Os (hcp): the strain along [11-20] under uniaxial stress at which a target density is reached

For Os (hcp), the strain along [11-20] under uniaxial stress is to be found at which the density comes to 23.312 g/cm³, with a tolerance of 0.020 g/cm³. The runs are done with LDA in Quantum ESPRESSO. No settings other than -2, -1, 0, +1 and +2 % are accessible for the runs.

At 0 %, a value of 23.069 g/cm³ is found in the first run.
It is known that stretching a crystal usually lowers its density. With the current value too low, the search was therefore moved to −2 %, which gave 23.323 g/cm³.
Since the tolerance is satisfied, the search stops at this point, after two runs.